I want to find the biaxial strain in its plane at which the minimum direct gap of Hf6TeSeS10 (single layer) reaches 1.97 eV, within 0.03 eV, using GLLB-SC calculations in GPAW. The crystal structures had been relaxed with PBE before these calculations. For this, I am restricted to runs at 0, +1, +2 and +3 %.

I started at +1 % and got 1.65 eV. Too low. With a single point I cannot tell the direction, so I tried +3 % as well and got 1.99 eV. This is within tolerance, so the search ends after two runs.